Finding a crystal with a given maximum zone-centre phonon frequency without LO shift among crystals that contain silver

Among 9 crystals that contain silver, we looked for a crystal whose maximum zone-centre phonon frequency without LO shift came to 177.27 cm⁻¹, to within 10.00 cm⁻¹, running PBEsol in SIESTA for one candidate at a time.

We already had the mean atomic mass for each candidate, as the table below shows.

```
candidate,structure,mean atomic mass (u)
AgO,P4_2/mmc,62
AlCu2Ag,Heusler,65
GaAgO2,P6_3/mmc,52
LiAg7,Fm-3m,95
Ag3Hg,Cu3Au type,131
SrAg2S2,P-3m1,73
Li2AgSb,Heusler,61
TiAlAg,P3m1,61
Ag5Br4F,I4/mmm,88
```

Earlier work on crystals that contain silver had shown that a higher mean atomic mass mostly meant a lower maximum zone-centre phonon frequency without LO shift, so we chose accordingly.

First up was Li2AgSb. Its maximum zone-centre phonon frequency without LO shift was 330.98 cm⁻¹. That was too high, so the next crystal had a higher mean atomic mass. It was Ag5Br4F, with 88 u, and it gave 231.49 cm⁻¹. The linear estimate from the last two results gave a mean atomic mass of about 103 u for the target. Nearest among the rest was LiAg7, at 95 u, with a result of 317.52 cm⁻¹. Against the rule, LiAg7 ended up further from the target, a reminder that mean atomic mass was not everything. We carried on. To bring the value down, the next pick had a higher mean atomic mass. It was Ag3Hg, whose mean atomic mass was 131 u, and the result was 173.38 cm⁻¹. That matched the target of 177.27 cm⁻¹, and the search ended after four runs.